# Looking through crystals that contain arsenic for the band gap we are after

The goal is a band gap of 1.13 eV, within 0.06 eV. The candidates are 10 crystals that contain arsenic. We compute them one by one using SCAN in GPAW 26.7.0. Before these calculations, the crystal structures had been relaxed. The method for that was PBEsol. Before any run, we have the mean atomic mass of each candidate. It is listed below.

| candidate | structure | mean atomic mass (u) |
|---|---|---|
| Cd2AsH | P4/mmm | 75 |
| AlIn3As2P2 | Cm | 73 |
| GaInAs2 | R3m | 84 |
| Al5GaAs6 | Pmm2 | 55 |
| AlInAsP | R3m | 62 |
| GaAs | zinc blende | 72 |
| GaInAs2 | P-4m2 | 84 |
| AgAs | NiAs type | 91 |
| Ga2AsP | R3m | 61 |
| TaAs | zinc blende | 128 |

For crystals that contain arsenic, a higher mean atomic mass mostly goes with a smaller band gap. That is what earlier results show. So it guides which candidate we pick.

The search begins with TaAs. Its band gap is 0.00 eV. The result is too low, so the next mean atomic mass should be lower. GaInAs2 (R3m) has 84 u. It gives 0.00 eV. We fell short. So we pick Al5GaAs6, which has a lower mean atomic mass of 55 u. The result is 1.72 eV. The last two results define a straight line. That line reaches the target near a mean atomic mass of 65 u. So we take AlInAsP, at 62 u, and get 1.21 eV. Above target. We go to GaAs, with its higher mean atomic mass of 72 u, and get 0.68 eV. Start with the rule that guided the search. Combined with our results, it says the mean atomic mass should lie between 62 u and 72 u. Then compare that with the candidates still untried. There is no overlap. The nearest we came was 1.21 eV, for AlInAsP. So we stop here without finding the crystal we wanted.